Find one of 14 crystals of four elements whose effective electron mass is 0.81 mₑ, within 0.04 mₑ. You compute the candidates one after another using r2SCAN+rVV10 in VASP. We start from known values. The next table gives the band gap of each candidate from earlier work.

```
candidate            band gap (eV)
GeBiSbTe4 (Pm)                 0.3
HfPt2SnSe8 (P2/m)              0.5
GeBi2Sb2S7 (P3m1)              0.7
HfSnSe3S (P3m1)                0.6
Sc2PbB2O7 (R32)                4.5
Li2MnSnS4 (Pc)                 1.8
Bi4Sb2Te8S (C2/m)              0.4
ScGe2BiTe5 (P3m1)              0.7
CaCdC2O6 (R-3)                 4.2
Cs2CaH2Cl2 (P4/mmm)            4.2
Pb4Sb2Te2S5 (R-3m)             0.4
GeSnSb4Te8 (C2/m)              0.3
ZnWPb2O6 (Fm-3m)               2.9
GeBiSbSe4 (R3m)                0.3
```

Past results for crystals of four elements guide the search. In these crystals a larger band gap mostly means a larger effective electron mass.

The first candidate is HfPt2SnSe8, and its effective electron mass comes out as 0.36 mₑ.

The value is too low. Next is Li2MnSnS4, whose band gap of 1.8 eV is larger, and the result is 0.84 mₑ.

That matches the target of 0.81 mₑ, and the search ends after two runs.